### Search among crystals of space group P3m1 for a chosen elastic constant C12

PET-OMAD-S calculations in UPET are used to find, among 13 crystals of space group P3m1, one with an elastic constant C12 of 141.7 GPa. A result within 4.0 GPa counts as a match. Candidates are calculated one by one. The volumes per atom of the candidates come from earlier calculations. They are as follows.

| candidate | volume per atom (Å³) |
|---|---|
| Si5Sn | 22.15 |
| GaIn3Sb4 | 33.07 |
| Ga3InB2Sb6 | 25.52 |
| YSc2In3N6 | 12.36 |
| ZrNb2Mo3N6 | 10.41 |
| AlIn3Sb4 | 33.13 |
| AlIn2BiP2 | 26.94 |
| Be3Cd3Se5S | 21.69 |
| Al3BAs2P2 | 19.36 |
| HfWCN | 11.05 |
| Ga5InSbAs5 | 24.58 |
| Ge11Pb | 24.18 |
| Ga3InB2As6 | 20.35 |

Earlier results for crystals of space group P3m1 show that a larger volume per atom mostly goes with a lower elastic constant C12. This guides the choice of candidates. The search starts with ZrNb2Mo3N6. The result is 198.3 GPa. The result is above the target. The next candidate should have a larger volume per atom. Al3BAs2P2, at 19.36 Å³, gives 56.1 GPa. Linear estimate from the last two results: volume per atom of about 13.97 Å³. Nearest remaining candidate: YSc2In3N6, at 12.36 Å³. Result: 112.3 GPa. Too low. HfWCN is chosen next for its smaller volume per atom of 11.05 Å³. The result is 141.5 GPa. The target is met by HfWCN, whose value is 141.5 GPa.